### Biaxial strain in the (0001) plane required for a target volume per atom in Ti2SiPb (P-6m2)

The biaxial strain in the (0001) plane that brings the volume per atom of Ti2SiPb (P-6m2) to 19.01 Å³ ± 0.01 Å³ is sought, using PBEsol in VASP. The available settings are limited to -1.5, -1, -0.5 and 0 %. No other values can be run.

At 0 %, the result is 19.21 Å³.

The current value is too high, and stretching a crystal usually gives it more volume. The search therefore moves to -0.5 %. The result there is 19.11 Å³.

A straight-line estimate gives about -1.00 %. The nearest setting, -1 %, yields 19.01 Å³.

This is close enough to 19.01 Å³. The search is complete.